Calculations with EAM (LAMMPS) were used to establish which biaxial strain in the (001) plane brings the mean nearest-neighbour distance of TiTaW2Mo4 (P4/mmm) to 2.779 Å, with a tolerance of 0.002 Å. Runs are restricted to 0, +0.75, +1.5 and +2.25 %.

The first run, at +0.75 %, gives 2.768 Å. The value obtained so far is too low. Since stretching a crystal usually moves its atoms apart, the next run uses +2.25 %, which gives 2.784 Å. Joining the last two runs by a straight line gives an estimate of about +1.78 %, and the closest setting that can be used, +1.5 %, gives 2.776 Å. Between the adjacent settings +1.5 % and +2.25 % the results enclose 2.779 Å without either lying within the tolerance. A linear estimate between them gives about +1.78 %. The closest of the computed results is 2.776 Å, obtained for +1.5 %.

All runs described above are listed below in the order in which they were made.

```
strain (%),mean nearest-neighbour distance (Å)
0.75,2.768
2.25,2.784
1.5,2.776
```